We want to find the strain along [11-20] under uniaxial stress at which LiNbO2 (P6_3/mmc) has a minimum direct gap of 1.60 eV, allowing 0.01 eV either way. Each run is a calculation with PBEsol in VASP. Runs are available at -3, -2, -1 and 0 % and at no other settings.

Our starting point is -3 %, which gives 1.49 eV. The value from the first run, made at the end of the range, is too low. The remaining settings all lie on one side, so -2 % comes next. It yields 1.54 eV. A linear estimate from the last two runs points to about -0.8 %. The nearest setting available is -1 %, and there the result is 1.60 eV. That is within the tolerance, and no further runs are needed.